Target: a Fermi velocity of 3.37 ×10⁵ m/s for Fe (fcc), within 0.04 ×10⁵ m/s. Variable: strain along [110] under uniaxial stress. Method: LDA in GPAW. All crystal structures come from a prior relaxation with r2SCAN. Runs are available only at -1.5, -1, -0.5 and 0 %.

At -0.5 % the result is 3.18 ×10⁵ m/s.
Below target, direction not yet known. A second run at 0 % yields 2.32 ×10⁵ m/s.
Moving the other way, to -1.5 %, gives 3.35 ×10⁵ m/s.
This meets the target of 3.37 ×10⁵ m/s within tolerance, so no further runs are needed.